# TaNb3As2P2 (Pmm2): finding the biaxial strain in the (001) plane that gives the wanted volume per atom

This report tracks a search: we vary the biaxial strain in the (001) plane for TaNb3As2P2 (Pmm2) until its volume per atom reaches 15.783 Å³ within 0.030 Å³, calculating with PBEsol in VASP. We restrict the search to -3.6, -2.4, -1.2 and 0 %, since the setup allows runs at these settings only.

We begin with a run at 0 %, which gives 16.327 Å³. The result so far is too high. Since stretching a crystal usually gives it more volume, the search moves to -2.4 %, which gives 15.945 Å³.

By a linear estimate, the target lies at about -3.4 %. The run at -3.6 %, the nearest available setting, gives 15.773 Å³. The value is close enough to 15.783 Å³, so no further runs follow.

The following table collects every run from the steps above in the order we carried them out.

| strain (%) | volume per atom (Å³) |
|---|---|
| 0 | 16.327 |
| -2.4 | 15.945 |
| -3.6 | 15.773 |